Calculations with PBE+D3(BJ) (unnamed code) were used to establish which biaxial strain in the (0001) plane brings the minimum optical phonon frequency of NiO2 (P-3m1) to 482.7 cm⁻¹, with a tolerance of 1.0 cm⁻¹. Only the settings -1.5, -0.75, 0, +0.75 and +1.5 % were accessible in the calculations.

The first run, at +1.5 %, gives 473.2 cm⁻¹.

The first run was made at one end of the available range, and its result was too low. Only settings on one side of it therefore remain, and the next run uses 0 %, which gives 483.3 cm⁻¹. With this value inside the tolerance, the search is complete.